**Locating the biaxial strain in the (0001) plane at which InCuO2 (R-3m) attains a target strain normal to the plane**

The target is a strain normal to the plane of 1.27 % ± 0.10 % for InCuO2 (R-3m). The biaxial strain in the (0001) plane is varied and each setting is evaluated with PBE in VASP. Calculations are available only at the following settings: -2, -1, +1 and +2 %.

An initial run at +1 % gives −0.61 %. The current value is too low. Since a crystal that is stretched in a plane usually gets thinner across it, the next run uses −1 % and gives 0.62 %. From a straight line through the last two runs, the target lies at about −2.1 %. The run at −2 %, the closest available setting, gives 1.23 %. This agrees with the target within the tolerance. The search ends after three runs.